Target for this search: a minimum direct gap of 5.8 eV, within 0.2 eV, among 15 crystals of three elements. The candidates are calculated one by one with PBE0@PBE in GPAW. All calculations start from geometries relaxed with PBEsol.

The mean atomic mass is already known for every candidate and is listed below.

```
candidate         structure  mean atomic mass (u)
Si3SnO8                  P3                  27.6
CaSb2O6               P-31m                  42.2
SrSb2O6               P-31m                  47.5
AlGa5P6                P3m1                  46.8
In2Si2O7               C2/m                  36.2
ZrGeO4               I4_1/a                  38.0
BaSb2O6               P-31m                  53.0
ZnCd2Se3              I-4m2                  87.9
GeC2O6                 C222                  21.4
Ba3P2O8                R-3m                  46.3
Si2CO6                   C2                  18.2
LiTaO3                  R3c                  47.2
LaNbO4                P-4m2                  49.3
AlPO4                  P2_1                  20.3
SrZrO3     cubic perovskite                  45.4
```

Among crystals of three elements, a higher mean atomic mass has in earlier results mostly gone with a smaller minimum direct gap, and the selection is made accordingly.

The first calculation, for Ba3P2O8, yielded 7.9 eV. As the value is too high, the search moved to a higher mean atomic mass, choosing BaSb2O6 (53.0 u). The calculation gave 5.5 eV. A linear estimate from the last two results placed the target at a mean atomic mass of about 52.2 u. The nearest candidate left was LaNbO4 (49.3 u), which gave 4.7 eV. For LaNbO4, the result moved in the wrong direction. This shows that the mean atomic mass is not all that matters. The search continues with the remaining candidates. As the value is too low, the search moved to a lower mean atomic mass, choosing LiTaO3 (47.2 u). The calculation gave 6.4 eV. The value lies above the target. The next calculation was for SrSb2O6, which has a higher mean atomic mass (47.5 u), and the result was 5.7 eV. The result matches the target of 5.8 eV, so this is the crystal that was looked for. The search took five runs.